The aim is to find the biaxial strain in the (0001) plane at which Ni3Sb (P6_3/mmc) has a minimum optical phonon frequency of 103.1 cm⁻¹ to within 0.4 cm⁻¹. Each run is a PET-OMAD-S calculation in UPET. No settings other than 0, +0.5, +1 and +1.5 % can be run.

We start at 0 % and obtain 106.1 cm⁻¹. Since the first run, at the extreme setting, came out too high, the search can only move in one direction. +0.5 % comes next and gives 102.9 cm⁻¹. This meets the target within the tolerance, which ends the search. Exactly 103.1 cm⁻¹ would lie at about +0.469 %, interpolated between the runs.